The share of As replaced by Sb that gives Al2Ga3As4P (Cm) a chosen formation energy

At what share of As replaced by Sb does the formation energy of Al2Ga3As4P (Cm) come to -0.422 eV/atom, within a tolerance of 0.010 eV/atom? Calculations with PBE in VASP are used to find out. Calculations for this entry are available only at 0, 25, 50, 75 and 100 %.

The first run, at 75 %, gives -0.247 eV/atom. The value lies above the target. With only one point it is unclear in which direction to move, so the next run is at 25 %. It gives -0.340 eV/atom. The direction is right but the distance too short. At 0 %, further along, the value comes out at -0.417 eV/atom. The value is close enough to the target of -0.422 eV/atom, which ends the search after three runs.